For Co2NiRuSi8 (R3m), the aim is to find the pressure at which the lattice parameter c comes to 38.324 Å, within 0.040 Å, using PET-OMAD-S calculations in UPET. Only the settings 0, 2.5, 5 and 7.5 GPa were available for the runs.

A first run is made at 0 GPa and gives 38.404 Å. It is known that pressure usually shortens the lattice parameters. With the present value too high, the next run therefore uses 5 GPa, which yields 38.070 Å. Since the results at 0 GPa and 5 GPa bracket the target, 2.5 GPa is tried next and gives 38.225 Å. No setting reaches the target. The neighbouring settings 0 GPa and 2.5 GPa give results on either side of 38.324 Å, but neither lies within the tolerance. The closer of the two is 0 GPa, with 38.404 Å. A straight line between the two results reaches the target at about 1.1 GPa.